To find the biaxial strain in the (10-10) plane that brings the minimum optical phonon frequency of CoPtO2 (R-3m) to 160.3 cm⁻¹ (within 0.4 cm⁻¹), I ran a series of r2SCAN calculations in the unnamed code. Keep in mind that I can only compute at -1.5, 0, +1.5 and +3 %.

My first run was at 0 %, which gives 164.0 cm⁻¹.

The value is above the target, and with a single point I can't tell the direction, so I tried +1.5 % next, which gives 160.5 cm⁻¹.

That is within the tolerance, so I stopped there.